The question is at which pressure the volume per atom of HfSi (NiAs type) reaches 19.60 Å³, within 0.05 Å³. It is answered by calculations with PET-OMat-S in UPET. At settings other than 0, 1.5, 3, 4.5 and 6 GPa, no runs could be done.

The search begins at 0 GPa, where the result is 20.09 Å³. It is known that pressure lowers the volume per atom. With the current value too high, the search therefore moves to 1.5 GPa, where the result is 19.83 Å³. A linear estimate from the last two results places the target near 2.8 GPa. The run is made at 3 GPa, the closest available setting, and yields 19.59 Å³. The value 19.59 Å³, obtained at 3 GPa, meets the target after three runs.